On the biaxial strain in the (11-20) plane at which Si3Ge3N8 (P-6) attains a set mean nearest-neighbour distance

For Si3Ge3N8 (P-6), the biaxial strain in the (11-20) plane is varied until the mean nearest-neighbour distance equals 1.7797 Å within 0.0007 Å. All runs use PBE in VASP 6.6.1. Only the settings 0, +0.8, +1.6 and +2.4 % can be used for runs.

A first run at +1.6 % gives 1.7847 Å. The value so far is too high. Since stretching a crystal usually moves its atoms apart, +0.8 % was run next. It gave 1.7802 Å. With this, the target of 1.7797 Å is matched within the tolerance. The search ends here.